For Na3SbS4 (I-43m), we look for the share of Na replaced by K at which the volume per atom equals 28.841 Å³ within a tolerance of 0.300 Å³. The answer is found by running PBE+D4 calculations in CP2K 2026.2 at several settings. The settings available for runs are 0, 33.3, 66.7 and 100 %, and each run uses exactly one of them.

A first calculation at 66.7 % returns 26.566 Å³.

Being too low, this first value calls for a second run to find the direction. At 0 % the result is 22.946 Å³.

Since the previous step led away from the target, the setting is changed the other way, to 100 %, where the value is 28.688 Å³.

As this lies within the tolerance of the target, the search ended at this point.

The following table records each of the runs described above, kept in the order in which they were made.

```
share replaced (%)  volume per atom (Å³)
66.7                              26.566
0                                 22.946
100                               28.688
```